Here's the question. At what strain along [100] under uniaxial stress does the density of ReW2MoSe8 (Pm) reach 8.854 g/cm³, within 0.010 g/cm³? We answer it with PBE+D3(BJ) calculations in VASP. Runs are possible at -2.4, -1.2, 0, +1.2 and +2.4 %. That's the full list.

The first run is at 0 %, and it gives 8.755 g/cm³. Our value is too low. Because stretching a crystal usually lowers its density, the next step is −1.2 %. It gives 8.802 g/cm³. Put a straight line through those two points. The target sits at roughly −2.5 %. We run −2.4 %, the nearest setting, and get 8.850 g/cm³. This one is within the tolerance. So we are finished. It took three runs.